The density of crystals of two elements and a search for a target value

We have 10 crystals of two elements to choose from. We want one with a density of 9.25 g/cm³, give or take 0.30 g/cm³. Each candidate is calculated in turn with PBEsol+D3 in GPAW 26.7.0. We do not need to calculate the mean atomic mass. It is known for all candidates:

| candidate | mean atomic mass (u) |
|---|---|
| CaO (rock salt) | 28.0 |
| CuO (P4/nmm) | 39.8 |
| NbRu (CsCl type) | 97.0 |
| NbCo2 (cubic Laves) | 70.3 |
| ZnSe (zinc blende) | 72.2 |
| TaSi2 (P6_422) | 79.0 |
| TiW (Cmmm) | 115.9 |
| In3Sb (Cu3Au type) | 116.6 |
| HfN (NiAs type) | 96.2 |
| Fe3Ge (Fm-3m) | 60.0 |

Earlier results for crystals of two elements link the two properties: a higher mean atomic mass mostly comes with a higher density. This holds for crystals of two elements, and we use it to guide the choice.

We begin with CaO and get 3.48 g/cm³.

We are below the target. So we look for a higher mean atomic mass. TaSi2, at 79.0 u, gives 9.32 g/cm³.

So the search ends here, after two runs. This is the crystal we wanted.